For Na2Mg2CS (P4mm), the biaxial strain in the (001) plane giving a strain normal to the plane of 0.521 % within 0.100 % is searched for, using PBEsol as implemented in VASP. The settings considered here are restricted to -1.5, -0.75, +0.75 and +1.5 %.

A first calculation at +0.75 % gives −0.491 %. It is known that a crystal that is stretched in a plane usually gets thinner across it. With the current value too low, the calculation was therefore repeated at −1.5 %, which yielded 0.963 %.

From a straight line through the two most recent results, the target is expected at about −0.82 %. The run is made at −0.75 %, the nearest available setting, and gives 0.489 %. With this value, the target of 0.521 % is met within the tolerance, so the search was ended after three runs.